The aim of this search is to find the share of O replaced by S at which the lattice parameter a of CaO (rock salt) reaches 5.205 Å, within 0.050 Å. The question is answered with PBEsol calculations in CP2K 2026.2. The calculations are possible at the settings 0, 25, 50, 75 and 100 % and at no others.

The initial run is made at 25 % and gives 5.088 Å. The value lies below the target. Since one run alone does not indicate the direction to take, a second calculation is done at 0 %, which gives 4.796 Å. The result moved away from the target rather than towards it. A run on the other side, at 50 %, gives 5.323 Å. The target of 5.205 Å lies between the results for 25 % and 50 %, which are neighbouring settings, yet neither result falls within the tolerance. The closest is 25 %, with 5.088 Å. A straight line between the two results reaches the target at about 37 %.